**Search over biaxial strain in the (001) plane for a target volume per atom in PtS (P4_2/mmc)**

The aim here is to find the biaxial strain in the (001) plane at which the volume per atom of PtS (P4_2/mmc) reaches 18.53 Å³ within 0.05 Å³, using r2SCAN+rVV10 calculations in VASP 6.6.1. Runs are available at -4.5, -3, -1.5 and 0 % and at no other settings, which means the setting in question can only be one of these.

Starting at -4.5 %, the calculation gives 17.53 Å³.

It is known that stretching a crystal usually gives it more volume. With the current value too low, this pointed the search toward -1.5 %, and the run there gave 18.18 Å³.

Drawing a straight line through the two most recent points puts the target at roughly +0.1 %, and the run at 0 %, the nearest available setting, yields 18.50 Å³.

The result is within the tolerance of the target, which concludes the search.